## Finding the thickness of a film with (010) faces that gives Ca4TeCI2 (C2/m) a wanted mean nearest-neighbour distance

Question: what thickness of a film with (010) faces gives Ca4TeCI2 (C2/m) a mean nearest-neighbour distance of 2.645 Å, within 0.004 Å? Runs at several settings with PBE in VASP 6.6.1 answer it. Possible runs are restricted to the settings 4.2, 6.2, 8.3 and 10.4 Å.

The first run, at 10.4 Å, gives 2.693 Å.

Next run: 6.2 Å, which gives 2.647 Å. It was chosen because the first run used a setting at one end of the range and gave too high a value, so all remaining candidates lie on one side. The result falls within the tolerance. No further runs are needed.